The question for this entry: which of 10 crystals that contain germanium has a band gap of 0.41 eV, within 0.09 eV? We calculate the band gap with LDA in ABINIT, one candidate at a time. The atomic positions and cell shapes used here were obtained earlier with r2SCAN. Below is the mean atomic mass of each candidate, known before the search starts.

| candidate | structure | mean atomic mass (u) |
|---|---|---|
| SiGeO4 | P2_1 | 27.5 |
| Si3Ge3SnC | P3m1 | 54.1 |
| Mg2Ge | P-62m | 40.4 |
| GeC | P6_3mc | 42.3 |
| HfGe2SnO8 | P2 | 47.5 |
| Si2GePb5 | Cm | 145.6 |
| HfGeO4 | P-4m2 | 52.5 |
| TiSi2GeO8 | P-1 | 25.4 |
| SiGeSn2Se4S4 | C2 | 65.2 |
| ZrGe3O8 | P-4m2 | 36.4 |

Earlier results tell us that for crystals that contain germanium, the band gap is mostly smaller when the mean atomic mass is higher. That guides the choice here.

We start with HfGe2SnO8, which gives 2.31 eV. To bring the value down we choose a higher mean atomic mass: SiGeSn2Se4S4 has 65.2 u and gives 1.60 eV. The result is above the target. We move to a higher mean atomic mass and pick Si2GePb5 (145.6 u), which gives 0.00 eV. End of search, three runs in total. To reach 0.41 eV, the crystal would need a mean atomic mass between 65.2 u and 145.6 u, as both the results and the search rule indicate. None of the remaining untried candidates lies there. The closest value we obtained was 0.00 eV, for Si2GePb5.